### Search of films that contain magnesium for a specified value of surface energy

From a set of 8 films that contain magnesium, a crystal with a surface energy of 1.65 J/m² is sought, with a tolerance of 0.05 J/m². The surface energy is computed for one candidate at a time using r2SCAN+D4 in the unnamed plane-wave code.

Values of the mean nearest-neighbour distance from earlier calculations are available for each candidate and are shown in the table below.

| candidate | crystal structure | film | mean nearest-neighbour distance (Å) |
|---|---|---|---|
| MgCdS2(11-20) | P3m1 | 4.0 Å | 2.392 |
| MgO(11-20) | wurtzite | 13.2 Å | 1.941 |
| MgZn4O5(100) | C2/m | 13.0 Å | 2.000 |
| MgF2(110) | rutile | 13.1 Å | 1.946 |
| Mg2Zn3Te5(010) | R3m | 6.6 Å | 2.635 |
| MgZnO2(110) | P4/mmm | 12.7 Å | 2.107 |
| MgCdHg3S5(100) | Imm2 | 8.3 Å | 2.462 |
| Mg3ZnO4(110) | P4/mmm | 4.2 Å | 2.095 |

For films that contain magnesium, previous results indicate that the surface energy is mostly lower where the mean nearest-neighbour distance is larger. The next candidate is chosen on this basis.

The first calculation is carried out for Mg3ZnO4(110) and yields a surface energy of 1.14 J/m².

Being below the target, this result points to a crystal with a smaller mean nearest-neighbour distance. MgO(11-20), whose mean nearest-neighbour distance is 1.941 Å, gives 1.63 J/m².

This crystal is therefore the one sought, and the search ends after two runs.